The aim is to find, by calculation with PBE in VASP, the strain along [010] under uniaxial stress for which the volume per atom of Ga2In2SbAs2P (C2) equals 27.36 Å³ within 0.01 Å³. Calculations are available at 0, +0.5, +1 and +1.5 % and at no other settings.

We begin at 0 %, where the calculation yields 27.21 Å³. So far the result is too low. It is known that stretching a crystal usually gives it more volume, and this points the search toward +1 %. The value there is 27.31 Å³.

According to a straight line through the two most recent results, the target lies at about +1.50 %. Since the nearest setting available is +1.5 %, the next run is made there and gives 27.36 Å³. Since this falls within the tolerance, the search is complete.